The density of states near the Fermi level of MnRh (CsCl type) depends on the thickness of a film with (110) faces. We look for the setting that gives 0.921 states/eV per atom, within 0.020 states/eV per atom. Each run uses PBEsol in GPAW. Only a fixed set of settings is available: 4.2, 8.5, 12.7 and 16.9 Å.

We begin with 12.7 Å. This gives 0.967 states/eV per atom. This is above the target. We do not yet know the direction, so a second run at 8.5 Å follows. It yields 1.046 states/eV per atom. The step makes things worse. We reverse and try 16.9 Å. This gives 0.925 states/eV per atom. This is close enough. We end the search here.